### Searching crystals of space group C2 for a chosen formation energy

One by one, 13 crystals of space group C2 can be calculated with PBEsol in the unnamed code. The question is which of them has a formation energy of −2.493 eV/atom, within 0.090 eV/atom. The mean atomic masses of all candidates are known from the start:

```
candidate      mean atomic mass (u)
TaNb3P4                        72.9
In9Pb                         124.1
Zr2SnO6                        44.1
Ti2SnO6                        34.5
Hg6TeS5                       124.3
Cs2Ag2SiGeO6                   56.5
Y2ScCu2AgO6                    46.1
TiTaSi3Ge                      64.3
MnZnAl4Te8                     89.2
Al2Ga2GeSb2Te                  79.6
ZnCd2S3                        64.4
Ta2Zn3CdN6                     62.9
AuSnAs                        130.2
```

A pattern from earlier results for crystals of space group C2 helps here: those whose mean atomic mass is higher mostly have a formation energy that is higher.

Calculated first, TaNb3P4 yields a formation energy of −1.092 eV/atom. The result lies above the target. We move to a crystal with a lower mean atomic mass, Ti2SnO6 (34.5 u), and get −2.446 eV/atom. This crystal meets the target, and the search stops here.